Target band gap within crystals of space group F-43m

This search goes through 9 crystals of space group F-43m, one at a time, until one shows a band gap of 4.51 eV within 0.20 eV. Method: TPSS in VASP 6.6.1. The crystal structures had been relaxed with PBE before these calculations. Each candidate is listed with its mean atomic mass, which is already known.

```
candidate  mean atomic mass (u)
MgZnAl4O8                    23
Ga8AsP7                      53
K2InTl                       99
SnSiO4                       35
HfSiO4                       45
Ga8Sb7As                     93
TiSiO4                       23
LiInIr4O8                    73
ZrSiO4                       31
```

The choice follows earlier results for crystals of space group F-43m: those with a higher mean atomic mass mostly have a smaller band gap. A first calculation for Ga8Sb7As gives 0.00 eV. That is below the target, so the next candidate should have a lower mean atomic mass: SnSiO4, whose mean atomic mass is 35 u. It gives 3.03 eV. To raise the result, the next crystal has a lower mean atomic mass: MgZnAl4O8, at 23 u. Its calculation gives 4.39 eV. This is the crystal sought, and the search ends.